The question is which share of Ge replaced by Si brings the lattice parameter a of ZrGe3O8 (P2/m) to 4.349 Å, within 0.008 Å. Calculations with rigid-ion Morse in LAMMPS 22 Jul 2025 answer it. The available settings are 0, 33.3, 66.7 and 100 %. No others can be run.

The first run, at 0 %, gives 4.518 Å. The first setting lay at the edge of the range. The resulting value was too high. The search could only continue in one direction. It continued with 66.7 %. The value there is 4.419 Å. Right direction, too small a step. The next setting is 100 %. It yields 4.354 Å. This matches the target within the tolerance. The search ends here.